Using PET-OMAD-S in UPET 0.3.1, I search for the pressure that gives Si2N2O (Cmc2_1) a volume per atom of 11.0 Å³, with a tolerance of 0.1 Å³. The available settings are 0, 4, 8 and 12 GPa. I cannot run the calculation at any other value.

Starting at 0 GPa, I get 12.0 Å³. The value so far is too high. Since pressure lowers the volume per atom, I moved to 4 GPa, which gave 11.6 Å³. The direction was right, but the step fell short, so the next run is at 12 GPa. It yields 10.6 Å³. From the last two runs, a linear estimate gives roughly 8.8 GPa. I use 8 GPa, as close as the settings allow, and get 11.1 Å³. The search is complete after four runs, as the result falls within the tolerance.

The table below lists every run described above, in the order I made them.

```
pressure (GPa)	volume per atom (Å³)
0	12.0
4	11.6
12	10.6
8	11.1
```